Finding the shear strain between [100] and [010] that gives GaInN2 (Cm) a set minimum direct gap

GPAW 26.7.0 calculations with PBE0@PBE guide the search. The target is a minimum direct gap of 1.992 eV for GaInN2 (Cm), within 0.006 eV. We vary the shear strain between [100] and [010]. We take the structures as relaxed with PBEsol. Our data set gives results at 0, +1.8, +3.6 and +5.4 % only.

Run one uses +1.8 % and yields 2.100 eV. This is above the target. We do not yet know the direction, so a second run at +3.6 % follows. It yields 2.047 eV. The last two runs give a linear estimate of about +5.5 %. We choose +5.4 %, the closest setting, and find 1.995 eV. That is close enough to 1.992 eV, and we stop here after three runs.